Determination of the biaxial strain in the (001) plane at which GaAs (zinc blende) attains a specified density

The aim is a density of 5.519 g/cm³ (tolerance 0.010 g/cm³) for GaAs (zinc blende), to be reached by adjusting the biaxial strain in the (001) plane. All runs are carried out with VASP at the MS2 level. Runs are limited to the following settings: -4.5, -3, -1.5 and 0 %.

A first calculation is made at -1.5 %, with the result 5.416 g/cm³. Because stretching a crystal usually lowers its density, a value that is too low indicates on which side the search should continue. Accordingly, -3 % is tried next, and 5.516 g/cm³ is obtained. The tolerance is met, and no further runs are needed. In all, two runs were made.